Here the question is which of 8 crystals of space group F-43m that contain iridium reaches an elastic constant C11 of 231 GPa, within 9 GPa. The candidates are calculated with PBEsol in VASP, one at a time.

The table below lists the formation energy of each candidate, taken from earlier calculations.

```
candidate	formation energy (eV/atom)
TaIrWMo	-0.085
MgZrTlIr	-0.294
CaHfZnIr	-0.314
TiAlIrRu	-0.976
MgZrInIr	-0.509
Li2CdIr	-0.027
MgTiGaIr	-0.580
SrTiGaIr	-0.138
```

In earlier results for crystals of space group F-43m that contain iridium, the formation energy and the elastic constant C11 have mostly moved in opposite directions, so that a higher formation energy usually means a lower elastic constant C11. We follow this pattern when choosing the next candidate. For the first candidate, SrTiGaIr, the elastic constant C11 is 164 GPa. As the value falls short of the target, a crystal with a lower formation energy is chosen next. This is CaHfZnIr, at -0.314 eV/atom, and the result is 164 GPa. That is too low, so the next candidate should have a lower formation energy: MgTiGaIr, at -0.580 eV/atom. It gives 191 GPa. A straight line through the last two results puts the target at a formation energy of about -0.974 eV/atom. Of the remaining candidates, TiAlIrRu comes nearest, with -0.976 eV/atom, and gives 444 GPa. After four runs, it is worth taking stock. The rule behind the search, together with the values computed so far, places the wanted formation energy between -0.976 eV/atom and -0.580 eV/atom. None of the candidates left to try has a value in that interval, so the search stops at this point. Of the crystals computed, MgTiGaIr came closest, at 191 GPa.